### Matching a target Young's modulus within a set of crystals that contain nitrogen

Sought: which of 12 crystals that contain nitrogen has a Young's modulus of 139.64 GPa, within 10.00 GPa. The Young's modulus is calculated with PET-OMAD-S in UPET, one candidate at a time. Known formation energy of the candidates, from previous calculations:

```
candidate	formation energy (eV/atom)
HfTiN2 (P4/mmm)	-1.92
Si5PbN8 (F-43m)	-0.70
YSc2AlN4 (Cmme)	-1.66
Ti2WCN2 (P3m1)	-1.17
YIn5N6 (P2/m)	-0.19
Al2PN (R-3m)	-0.56
TaNbN (P3m1)	-0.97
SiGe3Sn2N8 (Pm)	-0.19
YAl4N5 (I4/m)	-1.28
Mo2AsN (P-6m2)	-0.31
Mg3VN3 (Cmcm)	-0.90
TaW5CN5 (P3m1)	-0.16
```

Previous results for crystals that contain nitrogen indicate that a higher formation energy mostly comes with a lower Young's modulus. Candidates were chosen with this in mind. The first candidate is HfTiN2, with a Young's modulus of 399.23 GPa. To bring the result down, Al2PN is calculated next, with a higher formation energy of -0.56 eV/atom. It gives 146.22 GPa. The crystal sought has been found.